The thickness of a film with (11-20) faces at which AlGa2As3 (P3m1) reaches a target ionisation energy

At which thickness of a film with (11-20) faces does AlGa2As3 (P3m1) have an ionisation energy of 5.37 eV, within 0.01 eV? We answer this question with PBEsol calculations in VASP. Our runs are limited to the settings 4, 6, 8 and 10.1 Å.

We begin with a run at 10.1 Å, which gives 5.07 eV. I start at one end of the range, and the result falls short. This leaves settings on one side only. With 6 Å, the value becomes 5.14 eV.

Since the last step brings us closer without reaching the target, we go on to 4 Å, which gives 5.37 eV. The search stops here, with three runs in total, because this value matches 5.37 eV closely enough.